**Tuning the lattice parameter a of Zr3HfN4 (C2/m) by share of N replaced by C**

The aim is the share of N replaced by C that brings the lattice parameter a of Zr3HfN4 (C2/m) to 10.7961 Å within 0.0030 Å. The calculations use SevenNet-0 in SevenNet. Calculations are available only at 0, 6.25, 12.5 and 25 %.

The calculation at 12.5 %, the starting point, gives 10.8245 Å. The result lies above the target. To establish the direction, a second run at 6.25 % is needed, and it gives 10.8092 Å. A straight line through the two most recent points meets the target near 0.9 %. The run at 0 %, the nearest possible setting, yields 10.7961 Å. This result lies within the tolerance, which ends the search after three runs.